# Matching a prescribed formation energy within a set of crystals of three elements

The question is which of 12 crystals of three elements has a formation energy of -2.010 eV/atom, within 0.100 eV/atom. I calculate the formation energy for one candidate at a time with PBE+U in VASP. The candidates and their known mean atomic masses:

| candidate | mean atomic mass (u) |
|---|---|
| GdWC2 (Pnma) | 91 |
| Eu3Au14Bi (P3m1) | 190 |
| Eu2Ga10Co3 (P4/mbm) | 79 |
| MnPtO3 (R-3) | 60 |
| Ba2Mn3F10 (C2/m) | 42 |
| Eu2Mn5B4 (Fmmm) | 57 |
| NaMn2O3 (R-3m) | 30 |
| Cr4PbO9 (P2/c) | 40 |
| Fe2BO4 (Pnma) | 27 |
| Sr6Cr5O15 (C2) | 39 |
| Mn2GeO4 (P2_12_12_1) | 35 |
| Sr2Ni3F10 (C2/m) | 36 |

Guide for the search: among crystals of three elements, earlier results show that a higher mean atomic mass mostly comes with a higher formation energy.

1. I begin with GdWC2 and obtain a formation energy of -0.210 eV/atom.
2. Since the result exceeds the target, I choose Fe2BO4, with a lower mean atomic mass of 27 u. It yields -2.078 eV/atom.

The result is close enough to -2.010 eV/atom, so this crystal is my answer.